On the pressure required for a given volume per atom of Sb2Te3 (C2/m)

This section seeks the pressure that brings the volume per atom of Sb2Te3 (C2/m) to 29.37 Å³ within 0.08 Å³, using a series of PBE+D3(BJ) calculations in GPAW. The set of settings at which calculations were possible is limited to 0, 0.5, 1, 1.5 and 2 GPa.

The first calculation, at 1 GPa, gives 29.76 Å³. Given that the present result is too high, and given that pressure lowers the volume per atom, the appropriate next setting is 1.5 GPa. It gives 29.40 Å³. The result is therefore within the tolerance, and the search concludes.